The aim is to find the isotropic strain at which Al2CdS4 (I-4) has a pressure of −0.8 GPa, to within 0.1 GPa. Each trial setting is calculated with PBEsol using the unnamed plane-wave code. Runs are available at +0.75, +1.5, +2.25 and +3 % and at no other settings.

The first run, at +1.5 %, gives −1.7 GPa. The value obtained so far is too low. Since compressing the lattice raises the pressure, the next run uses +0.75 %, which gives −0.9 GPa. So +0.75 % is the setting we were looking for. It gives −0.9 GPa, close enough to −0.8 GPa.